Which of 8 crystals of space group R3m has an elastic constant C33 of 78 GPa, within 4 GPa? We calculate the elastic constant C33 for one candidate at a time, using PET-OMat-S in UPET. Earlier calculations give the volume per atom of each candidate. The table below lists these values.

```
candidate   volume per atom (Å³)
Mg3Cd2TeS4                26.119
NbSiC2                    12.471
Zn2TeSe                   26.595
Hg2TeSe                   33.889
GaInBiSb                  35.165
Cd2TeSe                   33.066
VCrCd2Pt2                 19.091
Sc2Ni2SnSe                18.236
```

We can make use of earlier results for crystals of space group R3m. In those, the volume per atom and the elastic constant C33 mostly move in opposite directions, so a larger volume per atom points to a lower elastic constant C33.

We start the search with GaInBiSb and obtain 67 GPa.

Too low. To bring the value up, we move to a smaller volume per atom. The next candidate is Hg2TeSe with 33.889 Å³, and it gives 64 GPa.

The result for Hg2TeSe moved away from the target, against the rule of thumb. So the volume per atom is not all that matters. The search goes on. We are below the target, so the next crystal should have a smaller volume per atom. Cd2TeSe fits, with 33.066 Å³, and gives 66 GPa.

We are below the target, so the next crystal should have a smaller volume per atom. Mg3Cd2TeS4 fits, with 26.119 Å³, and gives 79 GPa.

The result lies within the tolerance, so we have found the crystal we wanted after four runs.